The search concerns 13 crystals that contain platinum. The aim is to find one with a bulk modulus of 229.49 GPa ± 6.00 GPa, calculating the candidates one at a time with PBEsol in the unnamed code. For each candidate, the formation energy is already available from previous calculations.

<table>
<tr><th>candidate</th><th>formation energy (eV/atom)</th></tr>
<tr><td>CoNiPt4 (P4/mmm)</td><td>-0.08</td></tr>
<tr><td>Ti2NbPt (Heusler)</td><td>-0.57</td></tr>
<tr><td>ThAl2Pt (Cmcm)</td><td>-0.81</td></tr>
<tr><td>Hf2InPt2Sb (I-42d)</td><td>-0.91</td></tr>
<tr><td>Cu2PtW (P4/mmm)</td><td>0.31</td></tr>
<tr><td>NbAlPtRu (P4mm)</td><td>-0.65</td></tr>
<tr><td>Mg2Pt3O8 (P6_3mc)</td><td>-1.25</td></tr>
<tr><td>CuPt8 (I4/mmm)</td><td>-0.04</td></tr>
<tr><td>PtAs2 (Pa-3)</td><td>-0.55</td></tr>
<tr><td>Cu3Pt (Cu3Au type)</td><td>-0.13</td></tr>
<tr><td>NbPtIrRu (P4mm)</td><td>-0.22</td></tr>
<tr><td>NbPtRu2 (P4/mmm)</td><td>-0.41</td></tr>
<tr><td>Hf4PdPt3Ge4 (P-43m)</td><td>-0.93</td></tr>
</table>

Among crystals that contain platinum, a higher formation energy has mostly gone with a higher bulk modulus in earlier results. The choice of candidates follows this.

Starting with NbPtRu2, the result is 299.50 GPa. Since the value is too high, the search moves to a lower formation energy. Hf2InPt2Sb, with -0.91 eV/atom, gives 149.53 GPa. By a linear estimate from the last two results, the target corresponds to a formation energy near -0.64 eV/atom. NbAlPtRu, with -0.65 eV/atom, is the closest remaining candidate and gives 227.40 GPa. This crystal fulfils the condition. The search ends after three runs.